Selecting among crystals that contain sulfur by electronic permittivity

We look among 13 crystals that contain sulfur for one with an electronic permittivity of 4.84, to within 0.10. Each candidate is calculated separately with PBE in VASP 6.6.1. The minimum direct gaps of the candidates, known from earlier calculations, are as follows:

\begin{tabular}{lr}
\hline
candidate & minimum direct gap (eV) \\
\hline
CsNaS (P4/nmm) & 2.51 \\
CaMgS2 (R-3m) & 3.52 \\
CsLuS2O8 (C2/m) & 5.63 \\
NbCu3Se2S2 (Cmm2) & 1.90 \\
Yb2SO (P4/mmm) & 2.14 \\
Zn2SeS (P-4m2) & 1.48 \\
MgS (wurtzite) & 3.39 \\
Rb2S (antifluorite) & 2.30 \\
BaSrSO (R3m) & 2.50 \\
LaLuSO2 (P3m1) & 2.77 \\
Mg2ZnCdS4 (P4mm) & 1.32 \\
Mg2ZnCdS4 (P3m1) & 1.92 \\
Zn6BeCdS8 (P-42m) & 2.08 \\
\hline
\end{tabular}

We rely on a trend seen earlier for crystals that contain sulfur: where the minimum direct gap is larger, the electronic permittivity is mostly lower. This helps decide which candidate comes next.

Starting with Rb2S, we obtain 3.18. To bring the value up toward the target, we try a smaller minimum direct gap. Mg2ZnCdS4 (P4mm), at 1.32 eV, gives 7.29. The last two results, joined by a straight line, indicate a minimum direct gap of about 1.90 eV. The next candidate is therefore NbCu3Se2S2, whose minimum direct gap of 1.90 eV is closest, and the calculation gives 6.77. To bring the value down toward the target, we try a larger minimum direct gap. Yb2SO, at 2.14 eV, gives 4.84. That result is within the tolerance, so this crystal is the one sought.